Finding the biaxial strain in the (001) plane that gives TaNbAl6 (C2/m) a specified density

This problem asks for the biaxial strain in the (001) plane that brings the density of TaNbAl6 (C2/m) to 5.789 g/cm³, within 0.020 g/cm³. Each run is a PET-OMat-S calculation in UPET 0.3.1. Only the settings -2, -1, 0, +1 and +2 % are available for the runs.

The first run, at 0 %, gives 5.647 g/cm³. With the value too low, the choice of the next setting follows from physics: stretching a crystal usually lowers its density. The run at -1 % gives 5.723 g/cm³. A linear estimate from the last two results places the target at about -1.9 %. The closest setting available, -2 %, gives 5.802 g/cm³. This is within the tolerance, and the search ends here.